Goal: among 12 crystals of space group P3m1, find one whose density of states near the Fermi level is 0.145 states/eV per atom within 0.030 states/eV per atom. Calculations use PBEsol in VASP, one crystal at a time.

Here is the volume per atom of each candidate, taken from earlier calculations.

| candidate | volume per atom (Å³) |
|---|---|
| CdCu3O4 | 12.21 |
| Si5Ge2Sn | 22.17 |
| AlCoAg | 13.83 |
| SrAl2InSb | 27.65 |
| Ge7Pb | 24.81 |
| GaIn2SbAs2 | 28.49 |
| TaWMo3P5 | 14.43 |
| Co2TeO | 14.67 |
| Si2Ge3C3 | 14.35 |
| InAgAu2 | 18.16 |
| CuAgAu3Sn3 | 20.69 |
| NbRuMo | 15.37 |

Earlier results show a trend for crystals of space group P3m1. A larger volume per atom usually comes with a lower density of states near the Fermi level. We choose candidates with this in mind. We start with Co2TeO, which gives 0.712 states/eV per atom. Since the result is too high, the next candidate has a larger volume per atom: Si5Ge2Sn, at 22.17 Å³, giving 0.129 states/eV per atom. That matches 0.145 states/eV per atom. The search ends after two runs.